**A worked search: matching a target surface energy among films with (11-20) faces**

Our question: among 12 films with (11-20) faces, which one has a surface energy of 0.40 J/m², to within 0.09 J/m²? Each candidate is calculated separately with PET-OMat-S in UPET 0.3.1. Here is the mean nearest-neighbour distance for each candidate, as found in earlier calculations.

```
candidate,crystal structure,film,mean nearest-neighbour distance (Å)
Cr2AlC(11-20),P6_3/mmc,5.6 Å,2.093
ScAlP2(11-20),P3m1,8.0 Å,2.390
CdTe(11-20),wurtzite,9.3 Å,2.812
SiGeC(11-20),P3m1,5.0 Å,1.966
GaSb(11-20),wurtzite,6.5 Å,2.673
Co2RhRu2(11-20),R3m,6.5 Å,2.481
CdPbTe2(11-20),R-3m,11.2 Å,2.974
CdHgTeS(11-20),R3m,8.9 Å,2.613
MoP(11-20),WC type,8.1 Å,2.415
Ge3C(11-20),P3m1,5.3 Å,2.091
Bi2TeSe(11-20),R-3m,4.7 Å,2.771
TaC(11-20),WC type,6.0 Å,2.113
```

Earlier results for films with (11-20) faces show that those with a larger mean nearest-neighbour distance mostly have a lower surface energy. We can use this to guide our choice. We start with Ge3C(11-20). The calculation gives 0.50 J/m². The result is above the target. Following the rule of thumb, we move to a larger mean nearest-neighbour distance and choose TaC(11-20) (2.113 Å), which gives 2.32 J/m². For TaC(11-20) the value went the wrong way, which the rule of thumb did not predict. This shows the mean nearest-neighbour distance is only part of the story, and the search continues. To bring the value down toward the target, we try Bi2TeSe(11-20), with a larger mean nearest-neighbour distance of 2.771 Å. The result is 0.22 J/m². A linear estimate from the last two results suggests a mean nearest-neighbour distance of about 2.715 Å. Among the crystals still left, GaSb(11-20) is nearest, at 2.673 Å. Its result is 0.41 J/m². After four runs, we have our answer: GaSb(11-20), with 0.41 J/m², meets the target of 0.40 J/m².